Which of 15 crystals of space group P-43m has a lattice parameter a of 5.8558 Å, within 0.0300 Å? We calculate lattice parameter a for one candidate at a time, at the PBEsol level with the unnamed plane-wave code.

The table below lists the known mean atomic mass of every candidate.

```
candidate    mean atomic mass (u)
CuBC4N4                        18
Si3Ge5                         56
Ga3In5Ir4                     129
TaCu3Se4                       86
ZrTi3Co4Sb4                    80
Mg3Ni3As4                      55
Zn3GaN4                        40
Ga3AlAs4                       67
Si3Ge4Sn                       62
TaCu3Te4                      110
Al4SbAs3                       57
Hf4PdPt3Ge4                   141
Ti4Ni3PtGe4                    71
Al4Sb3As                       69
InAu4Pd7                      137
```

Among crystals of space group P-43m, a higher mean atomic mass has mostly gone with a larger lattice parameter a in earlier results. The choice of candidates follows this trend.

First in line is Zn3GaN4, with a lattice parameter a of 4.5146 Å. Since the value is too low, InAu4Pd7 is tried next, having a higher mean atomic mass of 137 u. It yields 6.0974 Å. Linear estimation from the latest pair suggests a mean atomic mass near 122 u, so Ga3In5Ir4 (129 u) is next, yielding 6.1694 Å. With Ga3In5Ir4, the rule of thumb based on mean atomic mass fails, and the result moves away from the target. The search continues. A lower mean atomic mass is needed, and TaCu3Te4 (110 u) is calculated next, returning 5.8579 Å. Since this agrees with the target of 5.8558 Å, the search ends with this crystal.